This section finds the pressure that gives Tl3AsSe3 (R3m) a lattice parameter c of 7.06 Å, within 0.01 Å. All runs used MS2 as implemented in VASP 6.6.1. Only 0, 1, 2 and 3 GPa are available as settings for the runs.

Starting at 3 GPa, we obtain 6.95 Å.

It is known that pressure usually shortens the lattice parameters. The result so far was too low, so the next setting was 2 GPa. This gave 7.00 Å.

A straight line through the last two runs reaches the target at about 0.8 GPa. The nearest available setting is 1 GPa, which gives 7.06 Å.

At 1 GPa, the value of 7.06 Å meets the target of 7.06 Å.